# Screening crystals of four elements for a target elastic constant C44

This memo covers a search through 10 crystals of four elements for an elastic constant C44 of 108.24 GPa, with a tolerance of 4.00 GPa. I run PET-OMat-S calculations in UPET on one candidate at a time. From earlier calculations I already have the mean nearest-neighbour distance of every candidate. They are listed here.

```
candidate            mean nearest-neighbour distance (Å)
Nb2Cr2CN (P4mm)                                     2.04
Sn4Te2SeS (P4/mmm)                                  3.10
Ga3InAs2N2 (P3m1)                                   2.19
MgZrTlAg (F-43m)                                    3.02
ScAl2FeO6 (P-3m1)                                   1.92
Al6Co2RhIr3 (P-3m1)                                 2.54
Li2CrCoP2 (P-4m2)                                   2.39
Cs2SnPCl (P-6m2)                                    3.15
Al9CdCoMo (P-6m2)                                   2.61
Sr2MnOsO6 (P4/mmm)                                  2.12
```

Earlier results for crystals of four elements show that those with a larger mean nearest-neighbour distance mostly have a lower elastic constant C44. This relation guides the choice among the candidates. First run: Cs2SnPCl, giving 3.35 GPa. Below the target, so next comes Sr2MnOsO6, whose mean nearest-neighbour distance is smaller at 2.12 Å. It gives 70.62 GPa. Since the result is below the target, I picked a crystal with a smaller mean nearest-neighbour distance: ScAl2FeO6, at 1.92 Å. It gives 126.31 GPa. A linear estimate from the last two results points to a mean nearest-neighbour distance near 1.98 Å. The closest remaining crystal is Nb2Cr2CN, at 2.04 Å, which gives 109.52 GPa. The result meets the target value 108.24 GPa, so this is the crystal I was looking for.